We sought the biaxial strain in the (0001) plane at which the mean nearest-neighbour distance of NaTi2BiO6 (R3) reaches 1.9539 Å to within 0.0020 Å, using PBEsol calculations in Quantum ESPRESSO. Runs are available at -2.4, -1.2, 0, +1.2 and +2.4 % and at no other settings.

We began at −2.4 %, which yielded 1.9500 Å. It is known that stretching a crystal usually moves its atoms apart. With the current value too low, the search moved to 0 %, where the result was 1.9664 Å. The target is enclosed by the results at −2.4 % and 0 %. The intermediate setting −1.2 % was therefore calculated and returned 1.9584 Å. No setting met the tolerance. The target of 1.9539 Å lies between the results for −2.4 % and −1.2 %, which are neighbouring settings, but neither result is close enough. The nearer of the two is −2.4 %, with 1.9500 Å, and linear interpolation between them places the target at about −1.8 %.